Here it is shown how one of 10 films that contain sulfur can be found with an electron affinity within 0.06 eV of 3.25 eV. Each calculation is made with PBEsol in the unnamed code and covers a single candidate.

Earlier calculations have provided the band gap of all candidates. They are collected in the following table.

| candidate | crystal structure | film | band gap (eV) |
|---|---|---|---|
| Ge3Sn3Te3SeS2(010) | Cm | 12.4 Å | 0.66 |
| Mg4Se3S(11-20) | P-6m2 | 8.9 Å | 2.29 |
| MgZn4SeS4(11-20) | R3m | 7.7 Å | 2.42 |
| HgGeS(11-20) | – | 9 Å, Ge at the surface | 0.51 |
| GaInS3(11-20) | R3c | 9.5 Å | 1.09 |
| ZnS(11-20) | P6_3mc | 3.8 Å | 3.03 |
| Cd2TeS(110) | – | 9 Å, S at the surface | 0.99 |
| MgZn4S5(100) | Imm2 | 3.8 Å | 2.96 |
| Hg3SeS2(010) | Cm | 6.3 Å | 0.82 |
| KAgSb2S4(100) | C2 | 10.2 Å | 1.37 |

From earlier results it is known that, for films that contain sulfur, the electron affinity is mostly smaller when the band gap is larger. This rule, which is limited to films that contain sulfur, is followed here. First, Ge3Sn3Te3SeS2(010) is calculated, and a value of 4.06 eV is found. A larger band gap should bring the value down, so KAgSb2S4(100) is chosen, with 1.37 eV. Its result is 3.67 eV. The next candidate is chosen with a straight line through the last two results, which meets the target at a band gap of about 2.13 eV. This is closest to Mg4Se3S(11-20) (2.29 eV), which gives 3.23 eV. The target, 3.25 eV, is met within the tolerance, so the search ends with this crystal after three runs.